I look for the biaxial strain in the (100) plane at which the density of Ta5NbC3 (Cm) comes to 14.33 g/cm³, within 0.03 g/cm³, using PBEsol in the unnamed plane-wave code. I could only run the calculations at -3, -2, -1 and 0 %.

At 0 %, the first result is 13.97 g/cm³.

So far the result is too low, and stretching a crystal usually lowers its density. I therefore tried -2 % next and got 14.34 g/cm³.

This falls within the tolerance, so I ended the search.

By interpolation between the runs, the value would be exactly 14.33 g/cm³ at about -1.95 %.